Target: a lattice parameter c of 7.458 Å, within 0.090 Å, for KNO3 (R3m). Setting varied: pressure. Method: PBEsol in Quantum ESPRESSO 7.5. Only the settings 0, 4, 8 and 16 GPa can be computed.

A first calculation at 0 GPa returns 9.010 Å.
The current value is too high, and pressure usually shortens the lattice parameters. This points to 4 GPa as the next setting. It gives 7.694 Å.
The step helped but did not reach the target. A run further on, at 8 GPa, yields 7.260 Å.
No setting meets the tolerance. The results for 4 GPa and 8 GPa bracket the target of 7.458 Å, but neither lies within tolerance. The closest is 8 GPa, at 7.260 Å. A straight line between the two results reaches 7.458 Å at about 6.2 GPa.